The target is a gap between filled and empty levels of 2.659 eV for MgF2 (rutile), with a tolerance of 0.020 eV. The setting to be varied is the share of F replaced by O. All runs use r2SCAN in the unnamed code. Only the settings 0, 3.12, 6.25 and 12.5 % can be computed. Values between them are not available.

The search starts at 0 %, which gives 8.070 eV. The value from the first run is too high. That run used the outermost setting, so nothing lies further in that direction. We therefore turn to 6.25 %, and obtain 2.602 eV.

The target is enclosed by the runs at 0 % and 6.25 %. We therefore try 3.12 %, between them, and obtain 2.649 eV. The result is close enough to 2.659 eV. The search is complete after three runs.